Selecting among crystals that contain silicon by band gap

Which of 11 crystals that contain silicon has a band gap of 0.930 eV, within 0.200 eV? To answer this, the candidates are calculated one at a time with LDA in CP2K. The crystal structures had been relaxed with PBEsol before these calculations. The candidates and their known values of mean atomic mass are shown below.

| candidate | mean atomic mass (u) |
|---|---|
| MgSiN2 (Pna2_1) | 20.10 |
| Y2AlSi2 (Immm) | 52.19 |
| TiSi3C4 (P-4m2) | 22.52 |
| Na4MnSiF12 (R-3m) | 22.39 |
| SiSnC2 (P3m1) | 42.70 |
| CoNi2Si6 (P-3m1) | 38.31 |
| Si2GeN4 (P1) | 26.40 |
| ZrTiSi2 (Pmc2_1) | 48.82 |
| Si2Ge (Cm) | 42.93 |
| TiMoSi4 (Amm2) | 42.69 |
| Si3N2O3 (Cmc2_1) | 20.03 |

The choice is guided by earlier results. For crystals that contain silicon, those with a higher mean atomic mass mostly show a smaller band gap.

The search begins with Y2AlSi2, which gives 0.000 eV. This is too low. So the next candidate should have a lower mean atomic mass. It is SiSnC2, with a mean atomic mass of 42.70 u. It gives 1.099 eV. The value is close enough to 0.930 eV. This crystal is therefore the answer.